The target is a volume per atom of 13.813 Å³ for CoNiRuSi6 (P3m1), with an accepted deviation of 0.007 Å³. The required strain along [11-20] under uniaxial stress is found from a series of PBE calculations in VASP 6.6.1. The available settings are limited to -1, 0, +1 and +2 %, and no runs are possible at other values.

Starting at 0 %, the first result is 13.765 Å³. The value obtained so far is too low. Since stretching a crystal usually gives it more volume, the next run is made with +1 %, which gives 13.810 Å³. This result is accepted as within the tolerance, and the search is concluded.